### Finding the strain along [001] under uniaxial stress at which CsTlBrF2 (Imm2) reaches a target volume per atom

Question: at which strain along [001] under uniaxial stress does the volume per atom of CsTlBrF2 (Imm2) reach 29.65 Å³, within 0.02 Å³? Calculations with PBE in the unnamed code answer it. Runs are possible only at -1, 0, +1 and +2 %.

We start at -1 % and get 29.30 Å³.

The value so far is too low. Since stretching a crystal usually gives it more volume, the next run uses +1 %. It gives 29.54 Å³.

A straight line through the last two results puts the target at roughly +1.9 %. At +2 %, the nearest setting available, the value is 29.66 Å³.

The result is close enough to the target of 29.65 Å³. The search stops here.